In this example we search 15 crystals that contain calcium for one with an effective electron mass of 0.14 mₑ, within 0.02 mₑ. Each candidate's effective electron mass is calculated in turn with PBE+D3(BJ) in GPAW 26.7.0. The table below lists the band gap of each candidate, taken from earlier calculations.

\begin{tabular}{lr}
\hline
candidate & band gap (eV) \\
\hline
CaPb2I6 (P3m1) & 2.326 \\
Ca2CdSnCl8 (P4mm) & 1.897 \\
CaPbF4 (P4/nmm) & 4.137 \\
CaMgCd2Cl8 (P2/m) & 3.835 \\
CaZrI2O2 (P4mm) & 1.015 \\
CaMgCd2Cl8 (P2\_1/m) & 3.826 \\
Ca2Sb2Te5 (P-3m1) & 0.409 \\
CaCdH2F2 (Cmmm) & 3.071 \\
K2CaH2Cl2 (P4/mmm) & 3.501 \\
Na2CaH2Cl2 (P4/mmm) & 2.651 \\
CaB2I8 (P-3m1) & 1.308 \\
Ca4SbI5 (I4/mmm) & 1.766 \\
Cs2CaH2Cl2 (P4/mmm) & 3.744 \\
CaCdH4O4 (P2/m) & 2.683 \\
CaCdF4 (P4/nmm) & 2.369 \\
\hline
\end{tabular}

For crystals that contain calcium, earlier results suggest that the effective electron mass is mostly larger where the band gap is larger. This is our guide in choosing the next candidate. We begin with CaCdH4O4, which gives an effective electron mass of 0.41 mₑ. That is too high, so we pick a crystal with a smaller band gap: CaB2I8, whose band gap is 1.308 eV. It gives 0.38 mₑ. We are above the target, so we go to Ca2Sb2Te5, whose band gap is smaller at 0.409 eV. This gives 0.15 mₑ. This is close enough, so this crystal is our answer after three runs.